Using the unnamed code with rVV10, the workflow calculates the density of 15 crystals of space group R-3m that contain selenium one by one until it finds a value of 5.89 g/cm³, within 0.09 g/cm³.

The following table lists the known mean atomic mass of each candidate.

```
candidate    mean atomic mass (u)
MgGa2Se4                     68.5
Sb2Te2Se                    115.5
Sb2Se2S                      86.7
Bi2Se3                      131.0
Ge4Te3Se                     94.0
As2Te2Se                     96.8
GeSnSb4Se8                   93.6
PbAs2Te2Se2                 110.0
GeBi2Te2Se2                 129.1
GeSb2Te2Se2                 104.2
Bi2Te2Se                    150.4
Bi2TeSe2                    140.7
Ga2TeSe2                     85.0
Sb2TeSe2                    105.8
Sc2Te2Se                     84.8
```

Since, among crystals of space group R-3m that contain selenium, the density has mostly been higher where the mean atomic mass is higher, the workflow takes this into account when choosing the next candidate. Beginning with Ge4Te3Se, the workflow obtains a density of 5.39 g/cm³. The result falls short of the target, so the search moves to Sb2TeSe2, whose mean atomic mass of 105.8 u is higher. It gives 5.84 g/cm³. Since the result lies within the tolerance around the target of 5.89 g/cm³, this crystal is the one sought, and the search is complete.